Here is a search problem. For ZrSnSeS3 (P3m1), at which biaxial strain in the (0001) plane does the minimum direct gap come to 1.112 eV within 0.005 eV? The runs use rev-vdW-DF2 in CP2K 2026.2. Before these calculations, the crystal structures had been relaxed with r2SCAN+D3(BJ). Keep in mind that results can be obtained for -0.75, 0, +0.75 and +1.5 % only, so those are the settings we can check.

As a starting point we take 0 %, which gives 1.186 eV. Since the result is too high and one point says nothing about the trend, we also try +0.75 %. This gives 1.150 eV.

Drawing a straight line through the last two points, we expect the target near +1.54 %. We run the closest setting, +1.5 %, and get 1.109 eV. We are within the tolerance now, and the search stops.